The aim is to find, among 16 crystals that contain lead, one with a Debye temperature of 387.5 K to within 10.0 K. Candidates are calculated one after another using PBEsol in the unnamed plane-wave code. The table below gives the mean atomic mass of each candidate, which is available in advance.

| candidate | structure | mean atomic mass (u) |
|---|---|---|
| ZnPdRuPb | P4mm | 120.02 |
| Fe2CoPb | F-43m | 94.46 |
| ZrAl2PbO6 | P4/mmm | 44.84 |
| Pb6Te2Se3S | P3m1 | 147.28 |
| BaTaAlPbO6 | F-43m | 64.85 |
| Si7Ge4Pb | Cm | 57.86 |
| FePbO2 | P4/mmm | 73.76 |
| MgCdPb2P4 | I-4 | 84.38 |
| MgPb2Br6 | P-31m | 102.01 |
| La5Pb3Br | P6_3/mcm | 155.12 |
| SrAl3Ge3Pb2H3 | R3 | 66.99 |
| Cs2Pb2O3 | R-3m | 104.03 |
| Sn3PbSe3S | P4/mmm | 104.04 |
| ZrPb2 | Cmcm | 168.54 |
| HgPbSeS | P4/mmm | 129.71 |
| Ti2Pb2O5 | P4/mmm | 65.57 |

Guided by earlier results for crystals that contain lead, in which a higher mean atomic mass mostly came with a lower Debye temperature, the search picks its candidates accordingly.

For the first candidate, Pb6Te2Se3S, the Debye temperature comes out as 200.1 K.

The value is below the target. Moving to a lower mean atomic mass, the search turns to Fe2CoPb (94.46 u), which gives 286.1 K.

This is too low, so a crystal with a lower mean atomic mass comes next: Ti2Pb2O5, whose mean atomic mass is 65.57 u. It gives 370.1 K.

The last two results, on a straight line, point to a mean atomic mass near 59.59 u. Among the candidates not yet calculated, Si7Ge4Pb (57.86 u) lies nearest and gives 384.2 K.

That crystal meets the target of 387.5 K, and the search stops here.